For MoO3 (Cmcm), we want a strain normal to the plane of 0.259 % (within 0.020 %) and ask which biaxial strain in the (100) plane gives it. Calculations with r2SCAN+rVV10 in VASP 6.6.1 were used to find out. Only the settings -1.6, -0.8, +0.8 and +1.6 % were possible for the runs.

The first run, at +1.6 %, gives -0.241 %.

Since a crystal that is stretched in a plane usually gets thinner across it and our value was too low, it made sense to try +0.8 % next. That run gave -0.123 %.

From a straight line through the last two runs we expect the target at about -1.79 %. The nearest setting is -1.6 %, giving 0.256 %.

We stopped here, since this result is within the tolerance. In total the search took three runs.

Here are all of the runs from this section, listed in the order they were carried out.

<table>
<tr><th>strain (%)</th><th>normal strain (%)</th></tr>
<tr><td>1.6</td><td>-0.241</td></tr>
<tr><td>0.8</td><td>-0.123</td></tr>
<tr><td>-1.6</td><td>0.256</td></tr>
</table>